Find one of 12 crystals that contain tin whose maximum zone-centre phonon frequency without LO shift is 763.41 cm⁻¹, within 20.00 cm⁻¹. You compute the candidates one after another using GFN1-xTB in tblite. For each candidate you already know the mean atomic mass, as listed here.

\begin{tabular}{lr}
\hline
candidate & mean atomic mass (u) \\
\hline
SiSn3 (P6\_3mc) & 96 \\
Pt7Sn (Fm-3m) & 186 \\
Si4Ge3Sn (Pmm2) & 56 \\
Si2SnN4 (Imma) & 33 \\
Si4GeSnC4 (Imm2) & 35 \\
Si3Ge2Sn (Imm2) & 58 \\
Si5Ge6Sn (C2) & 58 \\
Ga4SnO8 (C2/m) & 40 \\
Si5Sn3 (P-43m) & 62 \\
Si6Ge3Sn2C5 (P3m1) & 43 \\
SiGe3Sn6 (R3m) & 96 \\
Si3Ge4Sn3 (R3m) & 73 \\
\hline
\end{tabular}

For crystals that contain tin, previous calculations show that mean atomic mass and maximum zone-centre phonon frequency without LO shift mostly move in opposite directions. A higher mean atomic mass thus points to a lower maximum zone-centre phonon frequency without LO shift, and we choose accordingly.

Si3Ge4Sn3 comes first, with a maximum zone-centre phonon frequency without LO shift of 395.97 cm⁻¹. The value is too low. Next is Si2SnN4, whose mean atomic mass of 33 u is lower, and the result is 791.90 cm⁻¹. The last two points suggest, on a straight line, a mean atomic mass of roughly 36 u. Among the remaining crystals Si4GeSnC4 is closest, at 35 u. Its result is 765.67 cm⁻¹. The value is close enough to 763.41 cm⁻¹, so this crystal is the answer.